Search over share of In replaced by Al for a target density of In2AsP (Pmn2_1)

The aim is a density of 3.30 g/cm³ for In2AsP (Pmn2_1), within 0.10 g/cm³, and the share of In replaced by Al needed for it is determined by calculation (PET-OMat-S, UPET 0.3.1). The runs are limited to 0, 25, 50, 75 and 100 %, and no other settings can be calculated.

A first run was made at 25 %, giving 4.60 g/cm³. A second run at 0 % was needed, because the value was too high and one run alone gives no direction. It yielded 4.97 g/cm³. The next run was made on the other side, at 50 %, because the last step had gone the wrong way. It gave 4.14 g/cm³. The direction of the last step was correct, but it did not go far enough. At 75 %, further on, 3.61 g/cm³ was obtained. The linear estimate based on the last two runs is about 90 %. Since 100 % is the nearest available setting, it was chosen, giving 3.00 g/cm³. The search is concluded without a suitable setting being found. The target, 3.30 g/cm³, falls between the results for 75 % and 100 %, but both lie outside the tolerance. The best result is 3.00 g/cm³, obtained with 100 %, and the target would be reached at about 88 % by linear interpolation.